For Na3ClO (Pm-3m), the question was at which biaxial strain in the (111) plane its mean nearest-neighbour distance would equal 2.4441 Å, within 0.0020 Å. It was answered with PET-OMAD-S calculations run in UPET. No runs were possible at settings other than -2, -1, 0, +1 and +2 %.

A first run was made at -2 %, giving 2.4018 Å.

At this point the result was too low. It is known that stretching a crystal usually moves its atoms apart, so the search moved to -1 %. This gave 2.4154 Å.

The straight line through the two latest points met the target at about +1.1 %. At +1 %, the nearest available setting, the result was 2.4362 Å.

From the last two runs, a linear estimate placed the target near +1.8 %. The closest setting that could be used was +2 %, where the value was 2.4437 Å.

Since this lay within the tolerance, the search was complete.